At which pressure does the lattice parameter c of BiO2 (P4_2/mnm) come to 3.5412 Å, to within 0.0010 Å? Calculations with LDA in CP2K are used to answer this. Calculations are available only at the following settings: 0, 2, 4 and 8 GPa.

The first run, at 0 GPa, gives 3.5443 Å. So far the result is too high. It is known that pressure usually shortens the lattice parameters. The search therefore moves to 2 GPa, which yields 3.5371 Å. The target of 3.5412 Å is not reached within the tolerance at any available setting. It falls between the values obtained at 0 GPa and 2 GPa, which are neighbours in the list of settings. The setting 0 GPa gives the nearest value, 3.5443 Å, and linear interpolation suggests about 0.9 GPa for the target.